Looking for a band gap of 5.0 eV within 0.1 eV among 14 crystals of space group P1, calculating one candidate at a time with r2SCAN in the unnamed plane-wave code. Each candidate's mean nearest-neighbour distance is known from previous calculations and listed below.

| candidate | mean nearest-neighbour distance (Å) |
|---|---|
| Ti3GeN4O2 | 1.816 |
| SiSn3Se7S | 2.402 |
| Zn2HgS3 | 2.356 |
| Ta5NbO15 | 1.930 |
| Zn4Cd8Te4Se5S3 | 2.537 |
| Al2Ga4As3P3 | 2.388 |
| Si2Sn2Se7S | 2.291 |
| ScInSiGeO7 | 1.750 |
| AlGa4Sb3AsP | 2.498 |
| ScAlGa2O6 | 1.851 |
| Zr3WO8 | 2.053 |
| Li8Se3SO16 | 1.692 |
| KNaLi6Pb2O8 | 2.017 |
| Y2Ga9InN12 | 1.964 |

Earlier results for crystals of space group P1 show that those with a larger mean nearest-neighbour distance mostly have a smaller band gap, which helps pick the next candidate.

First candidate: Si2Sn2Se7S, with a band gap of 2.0 eV. Too low, so we chose Li8Se3SO16, with a smaller mean nearest-neighbour distance of 1.692 Å. It gives 5.1 eV. This one fits 5.0 eV within the tolerance, so the search ends here after two runs.